## Tuning the mean nearest-neighbour distance of Hf2Ti2CN3 (R3m) by biaxial strain in the (0001) plane

This search seeks the biaxial strain in the (0001) plane for which Hf2Ti2CN3 (R3m) has a mean nearest-neighbour distance of 2.1983 Å, with a tolerance of 0.0020 Å. Each run is a PET-OMat-S calculation performed in UPET. Within this study, a crystal can be evaluated at -1, 0, +1 and +2 % only.

A first calculation is made at -1 % and returns 2.1891 Å. The result up to this point is too low. Given that stretching a crystal usually moves its atoms apart, the setting 0 % is examined next. It gives 2.1990 Å. At 0 % the value of 2.1990 Å meets the target, and the search concludes after two runs.